### Searching among crystals of two elements for a given minimum optical phonon frequency

Using optB86b-vdW in VASP 6.6.1, we calculate the minimum optical phonon frequency of 10 crystals of two elements one at a time until one reaches 62.2 cm⁻¹, within 4.0 cm⁻¹. The following table gives the volume per atom of every candidate, as found in earlier calculations.

\begin{tabular}{lrr}
\hline
candidate & structure & volume per atom (Å³) \\
\hline
NbGa2 & P6/mmm & 15.9 \\
HfW2 & cubic Laves & 18.0 \\
MoS2 & P6\_3/mmc & 17.9 \\
MoTe2 & P6\_3/mmc & 25.3 \\
Na3As & P6\_3/mmc & 24.8 \\
TaN & NiAs type & 10.6 \\
MoSe2 & P6\_3/mmc & 20.5 \\
InC & P6\_3/mmc & 16.4 \\
TaAl3 & I4/mmm & 15.8 \\
PbO & P4/nmm & 20.2 \\
\hline
\end{tabular}

Within crystals of two elements, those with a larger volume per atom have in earlier results mostly shown a lower minimum optical phonon frequency, so the volume per atom serves as a guide when choosing among the candidates. Beginning with MoSe2, we find a minimum optical phonon frequency of 26.4 cm⁻¹. Since the result is below the target, we turn to a crystal with a smaller volume per atom, namely InC (16.4 Å³). It gives 63.3 cm⁻¹. The search is thus finished after two runs, since this crystal is the one we set out to find.